This page follows a search among 9 crystals of three elements for an effective hole mass of 0.12 mₑ, within 0.03 mₑ. Each candidate gets its own LDA calculation in PySCF. The crystal structures used here are relaxed beforehand with r2SCAN+rVV10. The table below lists the minimum direct gap of each candidate from earlier calculations.

```
candidate,structure,minimum direct gap (eV)
Ge4TeSe3,P2_1/m,0.642
MoTeSe,P6_3mc,1.230
GeBi2Se4,R3m,0.483
Ge4TeSe3,Pm,0.760
GeSnS4,P-3m1,1.069
Mo4Te7Se,P3m1,0.604
Ge2Sb2S5,P-3m1,0.408
Ge4Te3Se,Pmc2_1,0.394
Ge2TeSe,Pmc2_1,0.700
```

We choose candidates using a trend from earlier results for crystals of three elements: where the minimum direct gap is larger, the effective hole mass is mostly larger.

For Mo4Te7Se, the first candidate, we get 1.38 mₑ.

We need a lower result, so we take Ge4Te3Se, with a smaller minimum direct gap of 0.394 eV. The calculation gives 0.11 mₑ.

That makes this crystal the one we want, and we stop here.